At which share of Ga replaced by Al does the density of GaAs (wurtzite) come to 3.695 g/cm³, within 0.080 g/cm³? Calculations with MS2 in GPAW 26.7.0 answer this. Calculations can be carried out for 0, 16.7, 50, 83.3 and 100 % only, and at no other setting.

A first calculation at 0 % returns 5.229 g/cm³. First run at an extreme setting: value too high. Remaining settings are all on one side. Next run: 50 %, result 4.457 g/cm³. Drawing a straight line through the last two points puts the target near 99 %. The run at 100 %, the closest available setting, gives 3.683 g/cm³. The target of 3.695 g/cm³ is met within tolerance, and the search stops here.